The goal is to find, among 13 crystals of space group P-62m, one with an elastic constant C13 of 160 GPa ± 5 GPa. Each candidate is calculated with MACE-MPA-0 in MACE 0.3.16.

The table lists the volume per atom of each candidate, taken from earlier calculations.

| candidate | volume per atom (Å³) |
|---|---|
| ZrMoSi | 16.824 |
| ScAgSi | 17.954 |
| Ti3V3Si2Ge | 14.629 |
| Pt6SiGe2 | 15.385 |
| FeNiSb | 15.249 |
| Sc3CuTe2S3 | 33.200 |
| CoMoGe | 13.254 |
| Al2Pd | 15.412 |
| Ti3Co3SiGe2 | 13.491 |
| LaInAu | 26.020 |
| ZrTiGe | 17.989 |
| ThCdIr | 22.562 |
| ScPdSi | 16.564 |

The choice of candidate follows a trend seen in earlier results for crystals of space group P-62m: a larger volume per atom mostly comes with a lower elastic constant C13.

The search begins with ScPdSi, whose elastic constant C13 is 96 GPa. Below the target, so the search turns to a smaller volume per atom. CoMoGe, at 13.254 Å³, yields 188 GPa. Joining the last two results by a straight line gives a volume per atom of about 14.261 Å³. Ti3V3Si2Ge, with 14.629 Å³, is nearest among those left and yields 102 GPa. From a linear estimate, the target lies at a volume per atom of about 13.702 Å³. Among the candidates left, Ti3Co3SiGe2 is closest with 13.491 Å³, giving 163 GPa. This is the crystal the search was looking for.